We want the mean nearest-neighbour distance of KNa3Ga6 (I4mm) to come to 2.6836 Å, give or take 0.0050 Å, and we look for the pressure that does this. Each run is an LDA calculation in the unnamed code. Our choice is restricted to 0, 1.5, 3 and 4.5 GPa, because these are the only settings at which a run can be done.

The first run, at 0 GPa, gives 2.7233 Å.
The value so far is too high. Since pressure usually brings the atoms closer together, the next run uses 1.5 GPa, which gives 2.6814 Å.
This matches the target of 2.6836 Å within the tolerance, so the search stops after two runs.